### Matching a target effective hole mass within crystals of space group R3m

Target: an effective hole mass of 1.440 mₑ, within 0.020 mₑ. Candidates: 11 crystals of space group R3m. Each is calculated in turn with PBEsol in Quantum ESPRESSO 7.5. The following table gives the band gap of the candidates. These values come from earlier calculations.

```
candidate   band gap (eV)
Mg3HgTe3Se          0.756
HgPb3Te4            0.356
Al2GaInN4           1.016
Al3InSb4            0.778
MgScGaO4            3.254
Ga4In3P7            0.725
Cd5Se4S             0.467
MgZnTeSe            1.528
CuCSN               2.060
Ga2In3AsP4          0.438
ZnSe                1.249
```

Earlier results cover crystals of space group R3m. Within this group, the effective hole mass is mostly larger when the band gap is larger. This trend guides the next choice.

The first candidate is ZnSe. Its effective hole mass comes out as 0.232 mₑ. The result falls short. The search moves to a larger band gap. The candidate is MgScGaO4, at 3.254 eV. The result is 1.452 mₑ. The tolerance is met. This crystal is the result of the search.